Finding the share of Br replaced by Cl that gives GaNiS2Br2 (single layer) a chosen mean nearest-neighbour distance

For GaNiS2Br2 (single layer), the mean nearest-neighbour distance should reach 2.332 Å, within 0.003 Å. The share of Br replaced by Cl needed is found with r2SCAN in the unnamed plane-wave code. Calculations are available only at 0, 25, 50, 75 and 100 %.

At 75 %, the first run gives 2.319 Å. The value is too low. With one run the direction is unknown, so a second is made at 50 %, giving 2.333 Å.

That is close enough to 2.332 Å. The search needed two runs in all. Interpolating between the runs gives about 51.8 % for exactly 2.332 Å.